Finding the biaxial strain in the (10-10) plane that gives Ru (hcp) a chosen density

The question here is which biaxial strain in the (10-10) plane sets the density of Ru (hcp) to 11.67 g/cm³, within 0.05 g/cm³, and we answer it with GFN1-xTB calculations in tblite 0.8.0. The available settings are -3, -1.5, 0, +1.5 and +3 %, and no others.

We start at 0 % and obtain 11.93 g/cm³. The current result is too high. It is known that stretching a crystal usually lowers its density. The search accordingly steps to +3 %, where the value becomes 11.41 g/cm³. A straight line through the two latest results crosses the target near +1.5 %. We therefore calculate at +1.5 %, the nearest setting, and get 11.67 g/cm³. The value falls within the tolerance, and the search concludes here.